Searching among crystals of two elements for a chosen band gap

We look for a crystal with a band gap of 0.46 eV, within 0.10 eV, among 9 crystals of two elements. Each candidate is calculated separately with r2SCAN+D3(BJ), using GPAW. The geometries of the crystals come from an earlier relaxation with r2SCAN. The following table lists the candidates together with their known mean atomic mass.

\begin{tabular}{lrr}
\hline
candidate & structure & mean atomic mass (u) \\
\hline
GaN & wurtzite & 41.87 \\
GeO2 & I-42d & 34.88 \\
BeSe & zinc blende & 43.99 \\
ZnSe & NiAs type & 72.18 \\
SnPb & P-6m2 & 162.95 \\
InP & zinc blende & 72.90 \\
Ga2Se3 & Imm2 & 75.27 \\
InSb & C2/m & 118.29 \\
Ga2S3 & Imm2 & 47.13 \\
\hline
\end{tabular}

The search is guided by a trend seen in earlier results for crystals of two elements, where a higher mean atomic mass mostly comes with a smaller band gap.

We begin with GeO2, for which the calculation gives 4.54 eV. The result lies above the target, so the next choice is InSb, with a higher mean atomic mass of 118.29 u. This gives 0.00 eV. The result lies below the target, so the next choice is Ga2Se3, with a lower mean atomic mass of 75.27 u. This gives 1.06 eV. What the results and the search rule suggest is a crystal with a mean atomic mass from 75.27 u to 118.29 u. No candidate that has not yet been tried lies in that interval. The search is therefore closed after three runs without a match, and the closest value reached was that of InSb, at 0.00 eV.